Goal: an ionisation energy of 5.54 eV (tolerance 0.10 eV) among 12 films that contain tin. Method: PBE in GPAW 26.7.0, one candidate per run.

The band gap of each candidate is known from earlier calculations and is listed below.

```
candidate,crystal structure,film,band gap (eV)
SnSiO4(110),C222_1,15.8 Å,2.527
SiSn3(11-20),R3m,"4.5 Å, H-capped",1.546
Ge2SnTeSe2(11-20),P3m1,4.2 Å,1.016
Rb2SnBr6(111),Fm-3m,19.1 Å,1.451
Si2Ge3Sn(100),I-4m2,"6.1 Å, H-capped",1.034
Na2ZnSnSb2(100),–,"9 Å, Sn at the surface",0.261
PtSnSe(001),P2_13,9.5 Å,0.430
CsKSnCl6(110),F-43m,14.9 Å,2.683
Sr2ZrSnO6(100),I4/m,11.6 Å,2.745
CdSnP2(11-20),R3m,4.2 Å,1.346
ZnSnO3(001),C2/m,6.0 Å,1.853
GeSnO4(100),P-42_1m,4.7 Å,2.470
```

Earlier results for films that contain tin show that those with a larger band gap mostly have a higher ionisation energy. I use this to guide the choice. I began with ZnSnO3(001), whose ionisation energy I calculated as 7.53 eV. Since the value exceeds the target, I took Ge2SnTeSe2(11-20), whose band gap is smaller at 1.016 eV. The result was 4.90 eV. From a straight line through the last two results, the target lies at a band gap of about 1.220 eV. The run for CdSnP2(11-20), the nearest remaining candidate at 1.346 eV, gave 5.53 eV. This is the crystal the search was meant to find, and no further candidates need checking.